The search covers 10 films that contain gallium. The target is an ionisation energy of 5.401 eV with a tolerance of 0.050 eV, and each candidate is calculated singly with PBE+D3(BJ) in CP2K. The geometries used here come from an earlier relaxation with PBEsol. For each candidate, earlier calculations provide the band gap. They are summarised below.

```
candidate           crystal structure    film  band gap (eV)
Al2GaInO6(10-10)                P-3m1  11.0 Å            1.7
Ga2InAs3(110)                  Cmc2_1   4.0 Å            1.9
GaAlN2(100)                    Pmn2_1   7.9 Å            2.3
ZnGaTlO4(11-20)                   R3m   8.5 Å            0.5
LuGaO3(001)                      C2/m   6.0 Å            2.0
AlGa2As3(010)                    Imm2   6.0 Å            0.2
Al2Ga2InSb5(11-20)                R3m   8.8 Å            0.7
Ga2O3(0001)                      R-3c   6.7 Å            3.1
AlGaInAs3(11-20)                 P3m1   4.1 Å            1.7
AlGa3In2N6(10-10)                P31m   9.9 Å            1.3
```

For films that contain gallium, those with a larger band gap have mostly shown a higher ionisation energy in earlier results. The choice of the next candidate follows this pattern.

AlGaInAs3(11-20) is calculated first. The result is 5.179 eV. The result is below the target. Moving to a larger band gap leads to LuGaO3(001), whose band gap is 2.0 eV. The calculation gives 6.416 eV. Drawing a straight line through the two latest results gives a band gap of roughly 1.8 eV. Among those left, Ga2InAs3(110) lies nearest, at 1.9 eV. It yields 5.446 eV. Ga2InAs3(110) meets the target with 5.446 eV. The search needed three runs.